Which of the crystals of space group P4/mmm has the wanted volume per atom

Of 14 crystals of space group P4/mmm, I want the one whose volume per atom is 16.47 Å³, within 0.90 Å³. Calculations with PBE in VASP are done for one candidate at a time.

The candidates and their known mean atomic masses are:

```
candidate  mean atomic mass (u)
AlCo                      42.96
TlS2                      89.50
CsP4                      51.36
AlTe2                     94.06
Al6NiPd5                  62.72
Hf2Si3                    88.25
Zn4SnN                    65.71
TaPd2Ge3                 101.95
NdCdC                     89.55
InTe4                    125.04
Be2SbP3                   38.78
AgI2                     120.56
BaY                      113.12
Hf2Ti2Ge3                 95.80
```

For crystals of space group P4/mmm, earlier results suggest that a higher mean atomic mass mostly goes with a larger volume per atom, and the choice of candidates follows this.

I start with AgI2, which gives 34.63 Å³.

Too high, so I pick Zn4SnN, whose mean atomic mass is lower at 65.71 u. Its result is 17.14 Å³.

That matches the target of 16.47 Å³, and the search stops after two runs.